### Setting the minimum direct gap of BaCO3 (R3m) by means of strain along [0001] under uniaxial stress

The minimum direct gap of BaCO3 (R3m) depends on the strain along [0001] under uniaxial stress. The aim is a value of 6.56 eV, within 0.01 eV. The runs use HSE06@PBE in GPAW. Before these calculations, all structures were relaxed with r2SCAN. Calculations are available only at 0, +1.5, +3 and +4.5 %.

At 0 %, the first run gives 6.67 eV.

The first run used an extreme setting. Its value was too high. Only settings on one side remain. The next run uses +3 %. It gives 6.53 eV.

The target lies between the results at 0 % and +3 %. The next run is at +1.5 %, between the two. It gives 6.60 eV.

The target is 6.56 eV. It lies between the results of +1.5 % and +3 %, which are next to each other. Neither is close enough. The best available setting is +3 %, giving 6.53 eV. Interpolating between the two gives about +2.4 %.